### Picking one of the crystals of four elements by its maximum zone-centre phonon frequency without LO shift

The question was which of 12 crystals of four elements had a maximum zone-centre phonon frequency without LO shift of 224 cm⁻¹, within 20 cm⁻¹. We calculated the maximum zone-centre phonon frequency without LO shift one candidate at a time, with SevenNet-0 in SevenNet 0.13.0.

Earlier calculations gave the volume per atom of each candidate. The table lists them.

```
candidate    structure  volume per atom (Å³)
TaWMo2P4            Cm                 14.89
Mg3Zn2CdTe6         Pm                 33.06
NaBiSeS         Pmn2_1                 25.32
Li3ZnCo2O6        C2/m                  8.71
Na2AlNiF7         Imma                 12.25
Zr2SnPbO6       P4/mmm                 14.83
BaNbMnP2         I-4m2                 20.58
GaInSn2O6           R3                 13.07
Ti2Al3IrRu4       P4mm                 14.07
Ca2MgSbN        P4/mmm                 20.99
La2VCrO6        P4/mmm                 12.31
TiAlBi2O6        Fm-3m                 11.93
```

Among crystals of four elements, a larger volume per atom had mostly gone with a lower maximum zone-centre phonon frequency without LO shift in earlier results. We used this to choose.

The first candidate was Na2AlNiF7. Its maximum zone-centre phonon frequency without LO shift came out as 566 cm⁻¹.

This was too high. We picked NaBiSeS, with a larger volume per atom of 25.32 Å³. The result was 213 cm⁻¹.

This was the one. It met the target of 224 cm⁻¹, and the search ended after two runs.